This search goes through 8 crystals that contain oxygen, calculating one mean nearest-neighbour distance at a time with MACE-MPA-0+D3(BJ) in MACE, until one comes within 0.0070 Å of 1.8601 Å.

We already have the mean atomic mass for all candidates, as listed below.

```
candidate	mean atomic mass (u)
AlIn3O6 (R3)	46.74
HfTi2Pb3O9 (P4/mmm)	69.32
Al3InO6 (Cm)	29.18
AlGaIn2O6 (P-3m1)	42.23
K2Sn2O3 (R-3m)	51.94
HfSn3O8 (Immm)	55.22
LaYAl2O6 (Imm2)	37.78
Sr2TiSnO6 (Fm-3m)	43.78
```

For crystals that contain oxygen, a higher mean atomic mass has mostly gone together with a larger mean nearest-neighbour distance in earlier results, and this helps us decide which candidate to try.

The first candidate is Sr2TiSnO6, with a mean nearest-neighbour distance of 2.1347 Å. Too high. The next choice is Al3InO6, with a lower mean atomic mass of 29.18 u, and it yields 1.8619 Å. Since this is close enough to 1.8601 Å, we have found the crystal and stop here after two runs.